**Search over share of Al replaced by Cd for a target maximum gap near the Fermi level in Al2AsP (Cm)**

We looked for the share of Al replaced by Cd at which Al2AsP (Cm) has a maximum gap near the Fermi level of 1.552 eV, to within 0.030 eV, using r2SCAN in GPAW. Calculations could be set up at 0, 5.56, 8.33 and 16.67 % and at no other settings.

The search began at 16.67 %. The result was 1.206 eV. After the first run at the end of the range gave too low a value, the only settings left were on one side of it. We ran 5.56 % next. The result was 1.563 eV. With that, the target was met and the search was closed. An interpolation between the runs gave about 5.90 % as the setting for exactly 1.552 eV.